This study addressed the pressure required for a mean nearest-neighbour distance of 3.03 Å in K5ICl4 (R-3m), within 0.01 Å. The mean nearest-neighbour distance was calculated with vdW-DF-cx using SIESTA 5.4.2. Only the settings 0, 1, 2 and 4 GPa were available for the calculations.

We started at 0 GPa and obtained 3.20 Å. The result was too high, so the next setting was taken on the side indicated by the relation that pressure usually brings the atoms closer together. 1 GPa was then calculated, giving 3.15 Å.

A straight line through the last two runs reached the target at about 3.4 GPa. The nearest available setting, 4 GPa, gave 3.03 Å. The target of 3.03 Å was thus met within the tolerance, and no further runs were made.